## Adjustment of strain along [11-20] under uniaxial stress to set the mean nearest-neighbour distance of NaNbO3 (R-3)

Calculations with PET-OMat-S in UPET were used to find the strain along [11-20] under uniaxial stress giving NaNbO3 (R-3) a mean nearest-neighbour distance of 2.0164 Å, within 0.0001 Å. Runs were possible only at the following settings: -2, -1, 0, +1 and +2 %.

The run at 0 % came first and gave 2.0155 Å. Because stretching a crystal usually moves its atoms apart and the value so far was too low, the setting +1 % was tried next. It gave 2.0161 Å.

The step had helped but fell short, and a run further on at +2 % gave 2.0164 Å. With this the target was reached within the tolerance. The search took three runs in total.